### Selecting from crystals that contain gallium by volume per atom

Among 15 crystals that contain gallium, which one has a volume per atom of 23.262 Å³ (within 0.700 Å³)? We compute candidates singly with PBE in the unnamed plane-wave code. The mean atomic mass is known beforehand for every candidate, as the table shows.

| candidate | mean atomic mass (u) |
|---|---|
| Al2GaPd2Pt (Cmmm) | 89 |
| GaAlSb2 (Pmn2_1) | 85 |
| Sc7GaN8 (C2/m) | 31 |
| BaZnGaPt (R3m) | 117 |
| Ga2SbP (F-43m) | 73 |
| Al4GaSb2As3 (R3m) | 65 |
| GaIn3S6 (R3) | 61 |
| GaInSbP (R3m) | 84 |
| Ga2AsN (P-4m2) | 57 |
| AlGaIn2P4 (Cm) | 56 |
| YGaInN3 (Cc) | 53 |
| Mg6Al3GaO12 (Cm) | 22 |
| GaSn (CsCl type) | 94 |
| GaAuGeTeSe3 (P1) | 101 |
| Ca6GaN5 (P6_3/mcm) | 32 |

To choose candidates, we use a trend from earlier results: among crystals that contain gallium, a higher mean atomic mass mostly comes with a larger volume per atom. Al2GaPd2Pt comes first. Its volume per atom is 14.785 Å³. The value lies below the target, so the next candidate has a higher mean atomic mass: BaZnGaPt at 117 u, giving 25.001 Å³. Fitting a straight line to the last two results places the target at a mean atomic mass of about 112 u. GaAuGeTeSe3, at 101 u, is the closest of those left, and its result is 27.507 Å³. The rule of thumb fails for GaAuGeTeSe3: its result moves away from the target. The mean atomic mass is not all that counts, and the search continues. We need a lower mean atomic mass and take GaSn, with 94 u. It returns 23.690 Å³. That matches the target 23.262 Å³ within the tolerance, and the search stops at this crystal after four runs.